We calculate the maximum zone-centre phonon frequency without LO shift of 15 crystals that contain tellurium with MACE-MPA-0 in MACE, one candidate at a time, until one comes within 20.0 cm⁻¹ of 695.6 cm⁻¹. For reference, the candidates and their mean nearest-neighbour distances from earlier calculations are:

```
candidate    structure  mean nearest-neighbour distance (Å)
Hg2Sn2Te3Se     P4/mmm                                 3.06
CrIn2TeO8         Cmmm                                 1.96
Be4TeS7          F-43m                                 2.13
Ge2BiSb3Te8       C222                                 3.00
GeBiSbTe4          R3m                                 3.01
Pb5TeSeS3          R3m                                 3.07
TiCdTeO2        P4/mmm                                 2.28
LaTiTeO2        P4/mmm                                 2.39
NaBiTe2           Fdd2                                 3.04
CdHgTeSe           R3m                                 2.76
Pt6TeSe5           R32                                 2.59
ScTe         NiAs type                                 2.95
Y4P2Te3          P-6m2                                 2.98
MnZn5Te4Se2         Cm                                 2.57
HgPt2Te3         P-3m1                                 2.70
```

Among crystals that contain tellurium, a larger mean nearest-neighbour distance has mostly gone with a lower maximum zone-centre phonon frequency without LO shift in earlier results, and the search uses this to choose candidates.

Our first calculation is for ScTe, with a result of 180.6 cm⁻¹. We need to go up, so we try CrIn2TeO8, whose mean nearest-neighbour distance of 1.96 Å is smaller. The calculation gives 702.2 cm⁻¹. This is the crystal we were looking for, and the search ends here.